Searching crystals with the Heusler structure for a chosen elastic constant C11

This search goes through 11 crystals with the Heusler structure to find an elastic constant C11 of 217.79 GPa, within 6.00 GPa. One candidate is calculated at a time, using PBEsol in VASP. Previous calculations provide the mean nearest-neighbour distance for all candidates:

| candidate | mean nearest-neighbour distance (Å) |
|---|---|
| YAlAg2 | 2.92 |
| Ni2CuSi | 2.41 |
| LiAlAg2 | 2.70 |
| Sc2ZnPd | 2.85 |
| CdAg2Pb | 3.00 |
| LiNi2Sn | 2.56 |
| CdAg2Au | 2.83 |
| Ta2CoMo | 2.70 |
| NaLi2Pb | 3.01 |
| InNi2Sb | 2.73 |
| Ac2ZnGe | 3.32 |

The search relies on a trend seen in earlier results for crystals with the Heusler structure. Those with a larger mean nearest-neighbour distance mostly have a lower elastic constant C11.

The first candidate is LiNi2Sn. Its elastic constant C11 comes out as 131.78 GPa.

The result is below the target. A crystal with a smaller mean nearest-neighbour distance is next, Ni2CuSi at 2.41 Å, and it gives 215.06 GPa.

The result meets the target value 217.79 GPa. This crystal is the one sought, found after two runs.